This memo sets out a search among 14 crystals of space group R3 for a Debye temperature of 310.4 K within 10.0 K, calculating one candidate at a time with PET-OMat-S in UPET. For guidance, the mean atomic mass of each candidate, already known, is tabulated below.

```
candidate	mean atomic mass (u)
Y3Au3Se4S2	103.14
ScMn2BiO6	45.98
Y3Au3SeS5	91.41
GaIn3S6	60.65
VIn3O6	49.14
TaWMoAs3	114.25
ScFe2RuO6	35.37
Si3Ge3N8	29.59
AlRu2BiO6	53.41
Al7In2Ni6	51.38
HfZnFe2O6	45.16
LiNbMoO6	32.42
InFeBi2O6	68.46
Fe3PdIr3	121.52
```

Past results for crystals of space group R3 suggest that a higher mean atomic mass mostly means a lower Debye temperature, and this is used to guide the search.

First candidate: HfZnFe2O6, giving a Debye temperature of 471.5 K. The value exceeds the target. We therefore moved to Y3Au3SeS5, whose mean atomic mass is higher at 91.41 u, and obtained 162.5 K. The last two results, joined by a straight line, point to a mean atomic mass of about 69.27 u. InFeBi2O6, with 68.46 u, is the closest remaining candidate and gives 305.2 K. That identifies the crystal sought. The search is complete after three runs.